We want to know the biaxial strain in the (001) plane at which CsOs2O6 (Fd-3m) has a mean nearest-neighbour distance of 2.0457 Å, to within 0.0006 Å. The runs below were done with PET-OMAD-S in UPET. Keep in mind that runs exist for -3, -1.5, 0, +1.5 and +3 % only.

At 0 %, the first run gives 2.0434 Å. At this point the result is too low. It is known that stretching a crystal usually moves its atoms apart. The search therefore continues with +1.5 %, and the value becomes 2.0461 Å. That is close enough to the target of 2.0457 Å, and the search ends after two runs.